Among 15 crystals that contain antimony, we look for a shear modulus of 56.7 GPa within 1.0 GPa, running PET-MAD-S 1.6 calculations in UPET for one candidate at a time. Earlier calculations give the volume per atom for each candidate, as the table lists.

```
candidate            volume per atom (Å³)
Al6SbAs3P2 (P31m)                   23.10
AlGa2InSb4 (Ima2)                   30.56
AlGa2SbP2 (P3m1)                    23.03
Mg4AlSb (R-3m)                      24.97
AlInSbP (Pmm2)                      27.23
AlInSbP (Cm)                        27.23
In4SbAs2P (R3m)                     29.22
VSbC2 (P6_3mc)                      13.90
Al4In4Sb3AsP4 (R3m)                 26.64
GaIn6Sb7 (R3m)                      34.13
AlBSbAs (P1)                        20.80
Al5Sb2AsN2 (C2)                     18.45
Al5In2Sb4AsP2 (Cm)                  27.01
Al2GaSb2N (Cm)                      21.10
Ga2In3SbAsP3 (Pm)                   25.71
```

The choice follows a trend from earlier results for crystals that contain antimony: where the volume per atom is larger, the shear modulus is mostly lower.

The search begins with Ga2In3SbAsP3. Its shear modulus is 30.9 GPa. To bring the value up, we take VSbC2, a crystal with a smaller volume per atom of 13.90 Å³. The result is 57.1 GPa. This crystal meets the criterion, and the search closes.